Problem: from 10 crystals that contain manganese, find a crystal with a density of 4.9 g/cm³ (tolerance 0.4 g/cm³). The density is computed with PBEsol in the unnamed plane-wave code for one candidate at a time. For all candidates the mean atomic mass is known in advance:

```
candidate       structure  mean atomic mass (u)
MgMnC2O6              R-3                 19.93
MnFeCoNi5          P4/mmm                 57.90
VMnO4                Cmmm                 28.31
Mg3Mn          Cu3Au type                 31.96
Sr2MnGaO5F           Pmmm                 39.89
Ba2MnCu2Se2O2      I4/mmm                 71.85
V3Mn3Pb2               Pm                 91.50
Y2MnCo2Ni            Pmna                 68.22
Mn2PdIr              C2/m                102.13
Mn2PtIr              C2/m                124.29
```

For crystals that contain manganese, earlier results indicate that a higher mean atomic mass mostly goes with a higher density. The search uses this relation.

First, MnFeCoNi5 is calculated, with a density of 9.0 g/cm³. The last value is too high. Choosing a lower mean atomic mass leads to MgMnC2O6, with a mean atomic mass of 19.93 u, which gives 3.4 g/cm³. The last two points, taken on a straight line, give about 30.10 u as the mean atomic mass for the target. The nearest remaining crystal is VMnO4, at 28.31 u, and it yields 5.0 g/cm³. With a result this close to 4.9 g/cm³, this crystal is the one looked for, and the search is complete.